## Search for the biaxial strain in the (0001) plane at which BiSb3Te5Se (R3m) reaches a target mean nearest-neighbour distance

Sought: the biaxial strain in the (0001) plane at which BiSb3Te5Se (R3m) has a mean nearest-neighbour distance of 3.015 Å, within 0.002 Å. Calculated with MACE-MPA-0+D3(BJ) in MACE. Calculations can be run at -2, -1, 0, +1 and +2 % only.

At 0 % the result is 3.026 Å.

The value so far is too high. Since stretching a crystal usually moves its atoms apart, the next run uses -2 %, which gives 3.010 Å.

A straight line through the last two runs reaches the target at about -1.4 %. The nearest available setting, -1 %, gives 3.018 Å.

No available setting gives 3.015 Å within the tolerance. It falls between the results for -2 % and -1 %, and the closer of these is -1 %, with 3.018 Å. Linear interpolation suggests about -1.4 %.

The following table collects the runs in the sequence in which they were performed.

| strain (%) | mean nearest-neighbour distance (Å) |
|---|---|
| 0 | 3.026 |
| -2 | 3.010 |
| -1 | 3.018 |